Selecting from crystals of three elements by band gap

Goal: among 12 crystals of three elements, find one with a band gap of 6.0 eV within 0.2 eV. Each candidate is calculated in turn with PBE using GPAW. Geometries come from an earlier relaxation with PBEsol.

Already known for every candidate is its mean atomic mass, given here.

| candidate | structure | mean atomic mass (u) |
|---|---|---|
| ZnCrSi | C2 | 48.49 |
| GaAlP2 | Cm | 39.66 |
| Ti3VO8 | Cmmm | 26.88 |
| Mn5Co4Ni | P4/mmm | 56.91 |
| Zn4CdS5 | P3m1 | 53.42 |
| Pb2SeS | P4/nmm | 131.36 |
| HfTi2O6 | C2 | 41.14 |
| NaLuC4 | Cm | 41.00 |
| TiWC2 | Pmm2 | 63.93 |
| Ga2GeTe4 | I-4m2 | 103.21 |
| Ba2TiO4 | I4/mmm | 55.22 |
| LiClO4 | Cmcm | 17.73 |

For crystals of three elements, a higher mean atomic mass has mostly gone with a smaller band gap in earlier results. The choice is guided by that.

The first candidate is Pb2SeS, and its band gap comes out as 0.2 eV. Below target, so the search moves to a lower mean atomic mass: GaAlP2 at 39.66 u gives 1.6 eV. Too low. Turning to a lower mean atomic mass, the next candidate is LiClO4 (17.73 u), which gives 6.0 eV. After three runs, LiClO4 gives 6.0 eV, which meets the target of 6.0 eV.